Target minimum direct gap for ZnTe (zinc blende): search over shear strain between [110] and [001]

At which shear strain between [110] and [001] does the minimum direct gap of ZnTe (zinc blende) come to 2.02 eV, within 0.01 eV? Calculations with RS-DDH in VASP 6.6.1 are used to answer this. The crystal structures had been relaxed beforehand with r2SCAN. Calculations are available only at the following settings: 0, +1.5, +3 and +4.5 %.

The first run, at +1.5 %, gives 2.08 eV. Too high so far. The direction cannot be inferred from a single run, so the next run is at +4.5 %, with a result of 1.97 eV. A straight line through the last two runs reaches the target at about +3.1 %. The nearest available setting is +3 %, which gives 2.02 eV. With 2.02 eV at +3 %, the target of 2.02 eV is met. In total, three runs were made.